# Screening films with (100) faces by electron affinity

The task: find, among 12 films with (100) faces, a crystal whose electron affinity equals 3.098 eV to within 0.100 eV. HSE06 calculations in the unnamed code handle one candidate at a time. We take the crystal structures from an earlier relaxation with PBEsol.

For each candidate, the table gives the band gap known from earlier calculations.

| candidate | crystal structure | film | band gap (eV) |
|---|---|---|---|
| Sr2Fe2Se2OF2(100) | I4/mmm | 4.0 Å | 1.836 |
| AlIn2Sb2As(100) | Imm2 | 6.6 Å | 0.650 |
| BaCaCu2O3(100) | – | 13 Å, Ca at the surface | 3.050 |
| Sr2ZrHfO6(100) | I4/m | 8.6 Å | 5.067 |
| Sr2Ca2Bi2O(100) | Imm2 | 4.8 Å | 0.973 |
| In2CuAgS4(100) | I-4 | 11.2 Å | 1.826 |
| GaCuO2(100) | Pna2_1 | 13.3 Å | 1.032 |
| Sc4AlN5(100) | I4/m | 13.9 Å | 1.520 |
| PbClF(100) | P4/nmm | 10.2 Å | 4.600 |
| Sr2SO3(100) | – | 10 Å, S at the surface | 3.249 |
| Li2VAlO4(100) | Pmmn | 10.1 Å | 2.986 |
| Mg2SiSnN4(100) | I-4 | 11.8 Å | 0.580 |

For films with (100) faces, earlier results link a larger band gap mostly to a smaller electron affinity. We pick candidates with this in mind. The first candidate is AlIn2Sb2As(100), and its electron affinity comes out as 4.412 eV. That is too high, so we take a crystal with a larger band gap: Sr2Fe2Se2OF2(100), with 1.836 eV. It gives 3.276 eV. The result exceeds the target. Next comes Li2VAlO4(100), whose band gap is larger at 2.986 eV, and it yields 1.399 eV. The search uses three runs in total. Its results and its guiding rule narrow the band gap down to the range between 1.836 eV and 2.986 eV. The list of untried candidates contains nothing in that range, so we end the search with Sr2Fe2Se2OF2(100) as the closest case, at 3.276 eV.